We searched for the pressure that gave Mo2SiGe3 (Pm) a mean nearest-neighbour distance of 2.57 Å, within 0.01 Å. The calculations used r2SCAN in VASP. Runs were possible only at 0, 5, 10 and 15 GPa.

The first run was at 5 GPa. It gave 2.54 Å. So far the result was too low. It is known that pressure usually brings the atoms closer together. That pointed to 0 GPa as the next setting. The run gave 2.57 Å. That met the tolerance. The search was over after two runs.